Finding the share of Se replaced by S that gives Pb2TeSe (Cm) the wanted density

The task was to determine the share of Se replaced by S that brings the density of Pb2TeSe (Cm) to 7.964 g/cm³ within 0.010 g/cm³. I used PET-MAD-S 1.6 in UPET 0.3.1 for this. As it stands, we can compute results at 0, 33.3, 66.7 and 100 % and at no other settings.

The first run, at 100 %, gave 7.705 g/cm³. 66.7 % was tried next, because the first run, made at the end of the range of settings, gave a value that was too low and left candidates on one side only. It gave 7.769 g/cm³. The value moved toward the target without reaching it. Continuing in the same direction, the run at 33.3 % gave 7.899 g/cm³. This was a step in the right direction but not a sufficient one, so I went on to 0 %. It gave 7.968 g/cm³. As this is within the tolerance, no further runs were needed. The search took four runs in total.